## Screening of films with (10-10) faces that contain tellurium for a chosen ionisation energy

Which of 8 films with (10-10) faces that contain tellurium has an ionisation energy of 5.10 eV, within 0.04 eV? To answer this, the ionisation energy was calculated for one candidate at a time with r2SCAN in VASP. For reference, the table below lists the mean nearest-neighbour distance of all candidates, taken from earlier calculations.

| candidate | crystal structure | film | mean nearest-neighbour distance (Å) |
|---|---|---|---|
| Pb6Te5Se(10-10) | P-3m1 | 3.9 Å | 2.9511 |
| Cd3TeSe2(10-10) | P6_3mc | 3.8 Å | 2.6185 |
| CdTe(10-10) | wurtzite | 15.9 Å | 2.8026 |
| NaLaTe2(10-10) | R-3m | 4.0 Å | 3.0218 |
| HgTe(10-10) | wurtzite | 8.0 Å | 2.7744 |
| Mg3Zn2CdTe6(10-10) | P31m | 13.4 Å | 2.6794 |
| MgTe(10-10) | P6_422 | 6.5 Å | 2.7036 |
| ZnTe(10-10) | P6_3mc | 11.1 Å | 2.5830 |

Since, for films with (10-10) faces that contain tellurium, a larger mean nearest-neighbour distance has mostly been found together with a lower ionisation energy, this trend served as a guide for the choice. To begin, Pb6Te5Se(10-10) is taken, giving an ionisation energy of 4.63 eV. Since the value falls short, a candidate with a smaller mean nearest-neighbour distance comes next. That is HgTe(10-10) (2.7744 Å), which gives 5.11 eV. This crystal is therefore the one sought, and the search ends here.